The goal is an elastic constant C33 of 87.3 GPa for Mg3Sb2 (P-3m1), within 0.7 GPa. The setting varied is the pressure. Calculations use PBEsol in VASP. Calculations are restricted to the settings 0, 1, 2 and 3 GPa.

The first run is at 0 GPa. It gives 82.2 GPa. The first run used the setting at one end of the range, and its value is too low. Only settings on one side of it remain. The next run uses 1 GPa. It gives 87.8 GPa. The result is close enough to the target. The search finishes after two runs. Interpolation gives about 0.91 GPa as the setting for exactly 87.3 GPa.